For CoRuSi4 (R-3m), the mean nearest-neighbour distance depends on the pressure. The aim is to find the setting that gives 2.2942 Å within a tolerance of 0.0020 Å, and PBE calculations in CP2K are used for this. Calculations can be carried out at the following settings only: 0, 2, 4 and 8 GPa.

At 0 GPa, the calculation yields 2.3255 Å. It is known that pressure usually brings the atoms closer together. With the current value too high, the setting is therefore moved to 2 GPa, and 2.3169 Å is obtained.

The linear estimate from the last two runs is about 7.3 GPa. Since 8 GPa is the nearest available setting, it is chosen, and it gives 2.2937 Å. The result agrees with the target within the tolerance, so the search is stopped after three runs.